At what pressure would the volume per atom of CsSnI3 (cubic perovskite) reach 46.2 Å³, within 0.7 Å³? Calculations with PBE in the unnamed code were used to find out. Only a fixed set of settings was available for the simulations: -2, -1, 0, 0.3, 0.7, 1.5, 3, 5, 7.5 and 10 GPa.

The search began at 0 GPa, which gave 49.3 Å³. The value so far was too high. Since pressure lowers the volume per atom, the next run used 1.5 GPa, which gave 45.8 Å³. The value was within the tolerance of the target, which ended the search after two runs. The runs, interpolated, placed exactly 46.2 Å³ near 1.329 GPa.